### Finding the biaxial strain in the (001) plane that gives W3SeS5 (Cm) a chosen minimum optical phonon frequency

For W3SeS5 (Cm), the minimum optical phonon frequency depends on the biaxial strain in the (001) plane. The search seeks a minimum optical phonon frequency of 128 cm⁻¹, within 1 cm⁻¹. The calculations use the unnamed code with PBE+D3(BJ). Calculations are available only at 0, +1, +2 and +3 %.

A first calculation at 0 % yields 131 cm⁻¹.

A result that is too high at an extreme setting leaves settings on one side only. The search therefore continued with +1 %. This run gave 128 cm⁻¹.

With 128 cm⁻¹ at +1 %, the target is met. The search used two runs.